This search covers 12 crystals of two elements. The target is an effective electron mass of 0.275 mₑ, within 0.020 mₑ. We run PBEsol in Quantum ESPRESSO for one candidate at a time.

The table below shows the band gap for each candidate. These values come from earlier calculations.

```
candidate    structure  band gap (eV)
RbCl         CsCl type           4.95
RbO               Immm           1.82
CaF2          fluorite           7.24
BAs        zinc blende           1.08
Li3N          P6_3/mmc           1.21
AlAs       zinc blende           1.34
GaP        zinc blende           1.45
LiH          rock salt           2.73
KO               P-62m           2.28
GaP           wurtzite           1.30
CdF2            P3_121           2.10
SiO2          P4_12_12           5.59
```

We use a trend from earlier results. In crystals of two elements, a larger band gap usually comes with a larger effective electron mass.

For RbO, the first candidate, the effective electron mass is 0.659 mₑ.

This is too high. So we pick a crystal with a smaller band gap: BAs, with 1.08 eV. It gives 0.291 mₑ.

So this crystal is the one we wanted. We stop.